Our aim is a mean nearest-neighbour distance of 2.2558 Å for HfTaC2 (R-3m), within 0.0008 Å, by choosing the biaxial strain in the (0001) plane. We find the right setting through MACE-MPA-0 calculations done with MACE. For this question, results are available only for -1.5, -1, -0.5 and 0 %.

Our starting point is −1 %. There the result is 2.2502 Å. We know that stretching a crystal usually moves its atoms apart. With the current value too low, this points to 0 % as the next setting, and the run there gives 2.2608 Å.

Fitting a straight line to the last two points, we expect the target at roughly −0.47 %. The closest available choice, −0.5 %, yields 2.2555 Å. The value at −0.5 %, 2.2555 Å, lies within the tolerance, and we stop here after three runs.